Task: find the number of layers that brings the electron affinity of WS2 (P6_3/mmc) to 4.351 eV (tolerance 0.020 eV). Method: LDA, program: GPAW. Before these calculations, the structures were relaxed with rev-vdW-DF2. The calculations are restricted to the settings 1, 2, 3 and 5 layers.

First run: 2 layers, result 4.197 eV. The value is too low, and the direction is not yet known. A second run at 1 layer gives 4.021 eV.

The value moved away from the target. Turning to the other side, to 3 layers, gives 4.292 eV. The last step went the right way but not far enough, so the next run is at 5 layers, further on. It gives 4.360 eV. This meets the target 4.351 eV within the tolerance. The search ends, having taken four runs.